## Search of films with (100) faces for a specified value of ionisation energy

Calculations with HSE06@PBE in GPAW are carried out on 10 films with (100) faces, one at a time, to find one with an ionisation energy of 6.84 eV, within 0.10 eV. The crystal structures used in these calculations had previously been relaxed with PBEsol. The table below lists the previously calculated band gap for each of the candidates.

```
candidate       crystal structure    film  band gap (eV)
GeO2(100)                P4_2/mnm   6.6 Å          3.923
Ba2CaB2O6(100)               C2/m   4.2 Å          3.731
Al2BP3(100)                 I-4m2   7.2 Å          1.020
PbClF(100)                 P4/nmm   4.1 Å          4.843
RbTlO(100)                 P4/nmm   5.1 Å          1.964
Al2GaN3(100)               Cmc2_1   9.4 Å          3.941
Ag2Se(100)                   Cmcm   4.6 Å          2.752
ZnCd2SeS2(100)              I-4m2   6.1 Å          2.457
TaNO(100)                    C2/m  18.6 Å          3.642
PbBrF(100)                 P4/nmm   6.2 Å          3.513
```

Among films with (100) faces, a larger band gap has mostly been found together with a higher ionisation energy in earlier results, and the search is directed accordingly. Ba2CaB2O6(100) is taken as the first candidate. The calculated ionisation energy is 4.92 eV. Since the result falls short of the target, the next candidate should have a larger band gap. PbClF(100), at 4.843 eV, is selected and yields 7.80 eV. The target has been exceeded, which calls for a smaller band gap. The next candidate is Al2GaN3(100), with 3.941 eV, and the result is 6.78 eV. This crystal is therefore the one sought, and the search ends after three runs.